Which biaxial strain in the (001) plane brings the maximum zone-centre phonon frequency without LO shift of WMoO6 (P4mm) to 1058.2 cm⁻¹, within 4.0 cm⁻¹? r2SCAN calculations in VASP give the answer. Calculations can be done at -3, -2, -1 and 0 % and at no other settings.

The search starts at 0 %, which gives 1028.9 cm⁻¹.
The opening run took the outermost setting and fell short of the target. This leaves a single direction open. Moving to -1 % gives 1059.5 cm⁻¹.
This is within tolerance of the target, so the search ends.